**Identification of a crystal of prescribed net spin moment per atom among crystals that contain iridium**

Which of 10 crystals that contain iridium has a net spin moment per atom of 0.9 μB, within 0.1 μB? The net spin moment per atom is calculated with PBE in SIESTA, one candidate at a time. The calculations were performed on structures previously relaxed at the PBEsol level.

For each candidate, the density of states near the Fermi level from earlier calculations is given in the table below.

\begin{tabular}{lrr}
\hline
candidate & structure & DOS within 0.2 eV of the Fermi level (states/eV per atom) \\
\hline
Ti4FeNiIr2 & R-3m & 0.79 \\
IrRu & Cmmm & 1.48 \\
ZrVIrSi2 & I-4m2 & 0.59 \\
Co2PtIr & I-4m2 & 1.47 \\
Al4Co2NiIr & Pmmm & 0.46 \\
KMnIrAs2 & I-4m2 & 0.33 \\
Fe2CoPt2Ir3 & Pmm2 & 0.97 \\
Al3Co2Ir & P4/mmm & 0.38 \\
Ti4FeCoIr2 & R-3m & 0.61 \\
FeNiIr2 & P-6m2 & 1.07 \\
\hline
\end{tabular}

Among crystals that contain iridium, those with a higher density of states near the Fermi level have mostly been found to have a larger net spin moment per atom as well. The choice is guided accordingly. Starting with Ti4FeCoIr2, the result is 0.3 μB. The value falls short of the target. Next, Co2PtIr is chosen for its higher density of states near the Fermi level (1.47 states/eV per atom), and 0.9 μB is obtained. This crystal is accordingly taken as the one that was looked for, and no further crystals are examined.